The goal is a lattice parameter c of 11.6155 Å for ZnSnAs2 (I-42d), within 0.0200 Å. We look for the share of As replaced by P that gives it. The runs use PBEsol in the unnamed code. There are runs at 0, 25, 50, 75 and 100 %. Those are the only settings we can use.

At 75 %, the first run gives 11.3911 Å. The value is below the target. We do not yet know the direction, so the next run is at 100 %. That gives 11.2818 Å. From a straight line through the last two runs, the target sits at roughly 24 %. Running at 25 %, the closest option, gives 11.6185 Å. That is close enough to the target. The search took three runs.